The minimum direct gap of crystals that contain boron: a screening

Calculations with HSEsol in VASP 6.6.1, one candidate at a time, should find which of 13 crystals that contain boron has a minimum direct gap of 1.13 eV within 0.20 eV. The crystal structures come from an earlier relaxation with PBE.

The following table shows the mean atomic mass, known in advance for every candidate.

| candidate | structure | mean atomic mass (u) |
|---|---|---|
| AlB2N3 | Imm2 | 15.1 |
| YScB2O6 | R-3 | 25.1 |
| InBP2 | P-4m2 | 46.9 |
| Sc2BN3 | P-3m1 | 23.8 |
| GaInB2N4 | P-42m | 32.8 |
| Al3GaB2As6 | Cm | 51.8 |
| GaBP2 | P-4m2 | 35.6 |
| B2AsN | P-4m2 | 27.6 |
| BSb | zinc blende | 66.3 |
| AlB2P3 | P3m1 | 23.6 |
| BN | wurtzite | 12.4 |
| B2PN | R3m | 16.7 |
| AlB5N6 | R3 | 13.8 |

The choice follows a trend from earlier results for crystals that contain boron: those with a higher mean atomic mass mostly have a smaller minimum direct gap. The search starts with Sc2BN3, whose minimum direct gap comes out as 2.75 eV. This is too high, so the next candidate has a higher mean atomic mass: GaInB2N4, with 32.8 u. It gives 3.04 eV. With GaInB2N4, the result departs from the target despite the rule of thumb, so the mean atomic mass alone does not settle it. A higher mean atomic mass should bring the value down, so we try InBP2 (46.9 u) and find 1.13 eV. That matches the target of 1.13 eV, and the search stops after three runs.